At what strain along [001] under uniaxial stress does the mean nearest-neighbour distance of Sr2RhS2O2 (Imm2) reach 2.302 Å, within 0.001 Å? We answer this with calculations using PBE in Quantum ESPRESSO. Only the following settings are available for runs: -1.5, -0.75, 0, +0.75 and +1.5 %.

We begin at 0 % and obtain 2.291 Å. The value so far is too low. Since stretching a crystal usually moves its atoms apart, the next setting should be +0.75 %. The run at +0.75 % gives 2.297 Å. If the value changes linearly, the target lies at about +1.37 %. So we take +1.5 %, the nearest setting, and find 2.302 Å. The value falls within the tolerance, so no further runs are needed. In all, the search took three runs.